The aim was to find, among 12 films that contain oxygen, a crystal with an electron affinity of 2.3 eV within 0.1 eV. Calculations used PBE in GPAW 26.7.0, one candidate after another. We took the structures from earlier relaxations with PBEsol.

The table below lists the band gap of each candidate from earlier calculations.

| candidate | crystal structure | film | band gap (eV) |
|---|---|---|---|
| Y2Si3N4O3(100) | P-42_1m | 11.4 Å | 1.66 |
| GaHO2(010) | Pnma | 4.5 Å | 2.84 |
| Na2SO4(001) | Fddd | 15.4 Å | 4.93 |
| SiGeO4(001) | P2_1 | 7.0 Å | 3.02 |
| MgSnO3(11-20) | R-3 | 7.9 Å | 1.32 |
| HfGeO4(101) | I4_1/a | 8.8 Å | 3.33 |
| Li2CO3(001) | C2/c | 8.4 Å | 5.06 |
| TiGeO4(100) | Pmn2_1 | 5.8 Å | 2.98 |
| CaSb2O6(11-20) | P-31m | 10.5 Å | 1.76 |
| LiNbO3(0001) | R-3 | 18.9 Å | 4.00 |
| AlInCO(11-20) | P3m1 | 3.4 Å | 0.51 |
| AgAsO2(001) | C2 | 18.9 Å | 2.27 |

Among films that contain oxygen, a larger band gap mostly goes with a smaller electron affinity, according to earlier results. This trend guided the search. For SiGeO4(001), the first candidate, the electron affinity is 5.0 eV. To lower the result, we chose Li2CO3(001), whose band gap is larger (5.06 eV). This gives 1.0 eV. A straight line through the last two results puts the target at a band gap of about 4.40 eV. Of the remaining candidates, LiNbO3(0001) comes nearest (4.00 eV). It gives 2.7 eV. The value is too high. The next candidate, Na2SO4(001), has a larger band gap of 4.93 eV and gives 2.1 eV. The search ends here with no result. The band gap sought lies between 4.00 eV and 4.93 eV, as follows from the computed values and the search rule. None of the uncomputed candidates falls in this window. The closest result remains that of Na2SO4(001), at 2.1 eV, against a target of 2.3 eV.